## What thickness of a film with (111) faces gives Mg2Ge (antifluorite) the wanted ionisation energy

I want the thickness of a film with (111) faces at which Mg2Ge (antifluorite) has an ionisation energy of 3.32 eV, to within 0.01 eV. The runs are PBEsol calculations in GPAW. My calculations are restricted to 7.3, 11, 14.7 and 18.4 Å, so the answer has to come from those runs.

Run 1, at 7.3 Å, gives 3.41 eV. My first run was at one end of the range of settings, and its value came out too high. That leaves only settings on one side, so I ran 14.7 Å next. It gives 3.29 eV. The target lies between the results at 7.3 Å and 14.7 Å, so I run 11 Å next, between the two. Result: 3.33 eV. This is close enough to 3.32 eV, and the search ends.

The table below gives every run in the order it was made.

| thickness (Å) | ionisation energy (eV) |
|---|---|
| 7.3 | 3.41 |
| 14.7 | 3.29 |
| 11 | 3.33 |